Picking a crystal with a set band gap from crystals that contain arsenic

This brief searches 8 crystals that contain arsenic for one whose band gap is 0.385 eV, to within 0.040 eV. Each candidate is calculated in turn with PBEsol, using GPAW. The structures used here come from an earlier relaxation with r2SCAN. Already available for all candidates is the mean atomic mass, shown in the table.

```
candidate    structure  mean atomic mass (u)
BeCdSnPbAs4        I-4                 93.38
Ga2AsP            P3m1                 61.34
Ga4As3P           Amm2                 66.83
In2AsP            P3m1                 83.88
Ga2SbAs         Pmn2_1                 84.03
BeSiAs2          I-42d                 46.74
Al5GaAs6          Pmm2                 54.51
Al5Ga3As8           Cm                 58.97
```

Earlier results indicate that, for crystals that contain arsenic, the band gap is mostly smaller where the mean atomic mass is higher. The choice of candidates follows this pattern.

First in line is BeCdSnPbAs4, with a calculated value of 0.000 eV.

Since the value is too low, we turn to In2AsP, with a lower mean atomic mass of 83.88 u. The result is 0.000 eV.

This is too low, so a crystal with a lower mean atomic mass is tried next: Ga4As3P, whose mean atomic mass is 66.83 u. It gives 0.727 eV.

The search ends here without a match. From the results so far and the rule that guided the search, the wanted crystal should have a mean atomic mass between 66.83 u and 83.88 u, but none of the untried candidates falls in that range. The closest result came from Ga4As3P, at 0.727 eV.